Looking for the strain along [001] under uniaxial stress that gives NbSi2BiO8 (I-4m2) a minimum direct gap of 1.99 eV (within 0.01 eV). Using HSE06 in VASP 6.6.1. Geometry came from an earlier relaxation with PBE, not with the method used here. The available settings are 0, +0.75, +1.5 and +2.25 %. Nothing in between can be run.

First calculation at 0 % gives 2.11 eV. The value from the first run was too high. That run was already at an end of the available settings. So the search moves to the one side left. Next is +1.5 %, with 1.99 eV. That is within the tolerance. We stop here.